# Search over share of In replaced by V for a given mean nearest-neighbour distance of In2O3 (R-3c)

This search determines the share of In replaced by V that gives In2O3 (R-3c) a mean nearest-neighbour distance of 1.9753 Å within 0.0080 Å. Each run is an r2SCAN calculation in VASP 6.6.1. Only the following settings can be computed: 0, 25, 50, 75 and 100 %.

Starting at 75 %, the result is 1.9978 Å.
The value is too high. A single run gives no direction, so a second run follows at 50 %, giving 2.0185 Å.
Reversing direction, the next run is at 100 % and yields 1.9729 Å.
The value falls inside the tolerance, which ends the search.